# Finding the pressure that gives MnSnO3 (R-3) a chosen density

The question is which pressure brings the density of MnSnO3 (R-3) to 6.256 g/cm³, within 0.020 g/cm³. Calculations with SevenNet-0 in SevenNet answer it. The available settings are 0, 3, 6, 9 and 12 GPa. No others can be run.

Run one is at 9 GPa. It gives 6.212 g/cm³. So far the result is too low. Since pressure raises the density, the next setting is 12 GPa. It gave 6.325 g/cm³. The search finds no suitable setting. 9 GPa and 12 GPa are adjacent, and 6.256 g/cm³ lies between their results. Both miss the tolerance. The best of the two is 9 GPa, at 6.212 g/cm³. A linear estimate places the target at about 10.2 GPa.